A Young's modulus of 192 GPa, within 3 GPa, is wanted from one of 14 crystals that contain nickel. Calculations with EAM in LAMMPS 22 Jul 2025 test the candidates one after another. The mean nearest-neighbour distance of every candidate is known from earlier calculations. The table lists them.

| candidate | structure | mean nearest-neighbour distance (Å) |
|---|---|---|
| Fe4CoNi2Pt | P4/mmm | 2.5132 |
| FeNiPd2 | P4/mmm | 2.6409 |
| Fe2Ni9Pt | P-3m1 | 2.4741 |
| NiPt2W | P4/mmm | 2.6776 |
| Fe2Ni4PdPt | Amm2 | 2.5114 |
| Ni2PdPt | I-4m2 | 2.6141 |
| Co2Ni2PdPt | P3m1 | 2.5232 |
| Ni2Cu3Au3 | P2/m | 2.6125 |
| Fe4CoNi2Cu | P4/mmm | 2.5225 |
| Fe2NiPt | I4/mmm | 2.5469 |
| Fe2NiPd | P3m1 | 2.5494 |
| Co2Ni6Pd3Pt | Pmm2 | 2.5444 |
| FeCo2Ni4 | R-3m | 2.4954 |
| Fe2Co3Ni3 | Pmmm | 2.5067 |

A guide for crystals that contain nickel: when the mean nearest-neighbour distance is larger, the Young's modulus is mostly lower. Earlier results show this.

Starting with Ni2Cu3Au3, we obtain 85 GPa. That is too low. So we take a crystal with a smaller mean nearest-neighbour distance: Fe2Ni9Pt, at 2.4741 Å. It gives 193 GPa. That matches the target of 192 GPa. The search ends here.